**A search of crystals that contain titanium for a specified density**

From 12 crystals that contain titanium, a crystal is to be identified whose density is 6.16 g/cm³, within 0.10 g/cm³. The density is obtained one candidate at a time from rigid-ion Morse calculations in LAMMPS.

The mean atomic mass is known for every candidate and is given in the following table.

```
candidate      structure  mean atomic mass (u)
SrTiO3              P4mm                  36.7
Ba2ZrTiO6          Fm-3m                  51.0
SrCaTi2O6           Cmcm                  31.9
ZrTi3O8               P2                  30.2
TiSi2SnO8             Pm                  29.2
Zr2TiSnO8          I-4m2                  39.8
TiSi3O8             Cmmm                  21.7
TiSnO4            I4_1md                  38.4
Li4TiO4             Cmcm                  15.5
TiSiO4             I-4m2                  23.3
Ca4Ti2SiGeO12     I4/mmm                  27.4
TiSiO4             F-43m                  23.3
```

Since earlier results for crystals that contain titanium show that a higher mean atomic mass mostly accompanies a higher density, this relation serves as a guide in choosing among the candidates. The search begins with SrTiO3. Its density is calculated to be 5.05 g/cm³. To raise the result, the search moves to a higher mean atomic mass: Ba2ZrTiO6, with 51.0 u, gives 6.17 g/cm³. The search is thus complete: this crystal meets the requirement within the tolerance.